## Pressure needed for a given lattice parameter a in Ta2Al3C4 (P6_3/mmc)

For Ta2Al3C4 (P6_3/mmc), the aim is to locate the pressure at which the lattice parameter a equals 3.282 Å within 0.002 Å. The runs below were done with PET-OMat-S in UPET 0.3.1. Calculations for this entry are available only at 0, 2.5, 5, 7.5 and 10 GPa.

A first calculation at 0 GPa returns 3.294 Å. So far the result is too high. It is known that pressure usually shortens the lattice parameters, so 2.5 GPa is the natural next step, and it gives 3.281 Å.

This meets the target of 3.282 Å within the tolerance, and the search is complete. By interpolation, a setting of about 2.31 GPa would give exactly 3.282 Å.